Goal: find the biaxial strain in the (0001) plane that gives Ga3B2SbAs4 (R3m) a density of 5.11 g/cm³, to within 0.01 g/cm³. Each run is a PBE calculation in VASP. Calculations exist for -1, 0, +1 and +2 % and for no other settings.

First run: 0 %, giving 5.20 g/cm³.
So far the result is too high. We know that stretching a crystal usually lowers its density. This points to +2 %, which gives 5.04 g/cm³.
A straight line through the last two points gives about +1.1 %. The nearest available setting is +1 %. It yields 5.12 g/cm³.
That is close enough to 5.11 g/cm³. The search stops after three runs.